We want the biaxial strain in the (001) plane at which Si13Ge3 (Cm) has an in-plane stress of 1.19 GPa, to within 0.20 GPa. To find it we run PET-OMAD-S in UPET at several settings. Runs are possible only at -1.6, -0.8, +0.8 and +1.6 %.

Starting point: -1.6 %, which gives -2.58 GPa. The value so far is too low. Since more stretching needs more tensile stress, the next setting to try is +0.8 %, which gives 1.19 GPa. That is within the tolerance, so the search ends here.